Matching a target mean nearest-neighbour distance within crystals of space group Amm2 that contain oxygen

Goal: among 9 crystals of space group Amm2 that contain oxygen, one with a mean nearest-neighbour distance of 2.129 Å, within 0.010 Å. Candidates run one by one with MACE-MPA-0 in MACE 0.3.16. Candidates and their known mean atomic mass:

```
candidate,mean atomic mass (u)
CrMoTeO9,35.0
K4Na4ICl3O2,36.7
NaLaPb2O6,67.2
MgCdS2O8,27.4
Cd2Ag2AsPO8,48.2
Ca2ZrTiO6,31.5
Sr2HfTiO6,49.8
Li8SiGeO8,15.8
ZnCdSn4O10,50.8
```

The choice is guided by earlier results for crystals of space group Amm2 that contain oxygen: where the mean atomic mass is higher, the mean nearest-neighbour distance is mostly larger.

The first candidate, MgCdS2O8, gives 1.591 Å. The result is too low, so ZnCdSn4O10 follows, its mean atomic mass higher at 50.8 u. Result 2.051 Å. The value lies below the target, and a candidate with a higher mean atomic mass is taken: NaLaPb2O6 (67.2 u), which gives 2.205 Å. The search ended without a match after three runs. From the results so far and the search rule, the wanted crystal should have a mean atomic mass between 50.8 u and 67.2 u, but no untried candidate falls in that range. The closest result was that of NaLaPb2O6, at 2.205 Å.